The question is at which pressure the Fermi velocity of ZrMoN2 (P-3m1) reaches 3.52 ×10⁵ m/s, within 0.01 ×10⁵ m/s. Calculations with PBEsol in Quantum ESPRESSO 7.5 answer it. Only the settings 0, 2.5, 5 and 7.5 GPa are available for runs.

The first setting is 5 GPa. It yields 3.55 ×10⁵ m/s. The value is too high. A single run cannot show the direction. So a second run is made at 2.5 GPa, giving 3.52 ×10⁵ m/s. This matches the target of 3.52 ×10⁵ m/s closely enough. The search ends.